# Selecting a crystal by its refractive index from among crystals of four elements

Calculations with PBEsol in VASP are used to identify which of 8 crystals of four elements has a refractive index of 2.15, to within 0.02. They are done one candidate at a time. For each candidate, the minimum direct gap has already been calculated. These values are collected in the following table.

```
candidate   structure  minimum direct gap (eV)
LaYSi2O7           C2                     4.76
Na3CaYS4        P-43m                     3.15
CaZn2SeS2        P3m1                     1.59
Ba2ZrSnO6       Fm-3m                     4.18
KMgScN2         P-4m2                     2.41
CaWPb2O6        Fm-3m                     2.32
KMgHBr2          Pmmm                     4.26
Ca2Zn2SeS3       P3m1                     1.44
```

The choice is guided by earlier results for crystals of four elements, which show that those with a larger minimum direct gap mostly have a lower refractive index. The calculation for KMgHBr2, the first candidate, yields 1.84. This is too low, so a crystal with a smaller minimum direct gap is chosen next: Na3CaYS4, with a minimum direct gap of 3.15 eV. It gives 2.00. A linear estimate from the last two results suggests a minimum direct gap of about 2.11 eV. The closest remaining candidate is CaWPb2O6, at 2.32 eV, which yields 2.61. Since the value lies above the target, KMgScN2 follows, with its larger minimum direct gap of 2.41 eV. It yields 2.17. The result falls within the tolerance, and the search among the crystals stops here after four runs.